## Screening zinc-doped crystals that contain bismuth by substitution energy

For 8 zinc-doped crystals that contain bismuth, a substitution energy of 3.505 eV is sought, within 0.100 eV. One candidate at a time is calculated, using r2SCAN in the unnamed plane-wave code. Values of change in volume per atom from earlier calculations are available for all candidates. They are shown here.

| candidate | crystal structure | defect | change in volume (%) |
|---|---|---|---|
| LuScPt2Bi2 | R3m | Zn-doped, cell of 24 atoms | 1.231 |
| BiFeO3 | R3c | Zn-doped, cell of 30 atoms | −4.204 |
| GaInBiAs | R3m | Zn-doped, cell of 28 atoms | −1.906 |
| Al4Bi2O9 | Pbam | Zn-doped, cell of 30 atoms | 2.109 |
| AlAg6Bi | Pmm2 | Zn-doped, cell of 32 atoms | −0.157 |
| GaBiTeO6 | P312 | Zn-doped, cell of 54 atoms | −0.282 |
| BaBBiS4 | P-1 | Zn-doped, cell of 42 atoms | −0.090 |
| Pd9Sn2Bi | P4/mmm | Zn-doped, cell of 24 atoms | −1.553 |

The choice is guided by earlier results for zinc-doped crystals that contain bismuth. In these, a larger change in volume per atom mostly went with a higher substitution energy. The first candidate is Zn-doped GaBiTeO6. Its substitution energy comes out as 2.807 eV. Too low a value is found. Next comes Zn-doped BaBBiS4, whose change in volume per atom is larger, at −0.090 %. The result is 1.857 eV. The result for Zn-doped BaBBiS4 does not follow the rule of thumb. It is further from the target. More than the change in volume per atom must matter. The search continues. To bring the value up I need a larger change in volume per atom, so I calculate Zn-doped LuScPt2Bi2 (1.231 %) and find 3.441 eV. With this crystal, the search is complete after three runs.